Finding the pressure that gives BaTiSO2 (P4/mmm) a chosen band gap

I want to find the pressure at which BaTiSO2 (P4/mmm) has a band gap of 0.77 eV, within 0.01 eV. For this I use PBEsol+U in SIESTA 5.4.2. My calculations are limited to the following settings: 0, 2.5, 5 and 7.5 GPa.

I begin at 5 GPa, which gives 0.80 eV. Too high, then. I do not yet know which way to move, so I try 0 GPa, which gives 0.86 eV. The linear estimate from the last two runs is about 7.5 GPa. The nearest setting I can use is 7.5 GPa, and there I obtain 0.77 eV. This is near enough to 0.77 eV, and the search is finished.